The runs below seek the pressure at which Ba2TiPbO6 (P4/mmm) has a lattice parameter c of 8.288 Å, within 0.009 Å. All of them were carried out with MACE-MPA-0 in MACE 0.3.16. Because runs are possible only at 0, 2.5, 5 and 10 GPa, any setting outside this list lies beyond what the data set can address.

Starting at 10 GPa, the value obtained is 8.158 Å. The value so far was too low, and since pressure usually shortens the lattice parameters, the search moved to 2.5 GPa, which gave 8.283 Å. As this lies within the tolerance of the target, the search ended at this point.